**The lattice parameter c of SiGeO4 (Cmmm) as a function of pressure**

The aim here is to find the pressure at which the lattice parameter c of SiGeO4 (Cmmm) reaches 2.785 Å, within 0.001 Å. The calculations use PBE in VASP. Calculations were possible only at 0, 2, 4, 6 and 8 GPa.

We start at 0 GPa, which gives 2.801 Å. The value so far is too high. Since pressure usually shortens the lattice parameters, the next setting should lie on the side that corrects this, so we try 2 GPa, which gives 2.797 Å.

Going by a straight line through the last two runs, the target lies at about 8.0 GPa. So the next run is at 8 GPa, the nearest possible setting, which gives 2.785 Å. With this result inside the tolerance, we can stop the search.